We want to find the pressure at which CaTe (rock salt) has a band gap of 0.84 eV, within 0.03 eV. The runs are done with WC in Elk. The crystal structures had been relaxed with PBEsol before these calculations. Keep in mind that calculations are available only at 0, 2, 4, 6 and 8 GPa, so the answer has to be one of these settings.

We start at 2 GPa and obtain 1.22 eV. This is too high, and one run does not tell us which way to go. A second run at 0 GPa gives 1.36 eV. The linear estimate through the last two runs is about 7.4 GPa. At 8 GPa, the nearest setting available, the result is 0.85 eV. This is within the tolerance, so the search stops here.